# On the biaxial strain in the (0001) plane needed for a given density in SiGe5Sn2 (P3m1)

The question here is the biaxial strain in the (0001) plane at which SiGe5Sn2 (P3m1) attains a density of 5.068 g/cm³, within 0.007 g/cm³, and it is answered by calculations with SevenNet-l3i5 in SevenNet 0.13.0. Runs could be performed at -2.4, -1.6, -0.8 and 0 % and at no other settings.

The first run, at 0 %, gives 4.973 g/cm³.

Here the value was too low, and stretching a crystal usually lowers its density. The next setting chosen on that basis was −1.6 %, giving 5.069 g/cm³.

That result is within the tolerance, and no further runs were needed.

An interpolation between the runs puts exactly 5.068 g/cm³ at about −1.583 %.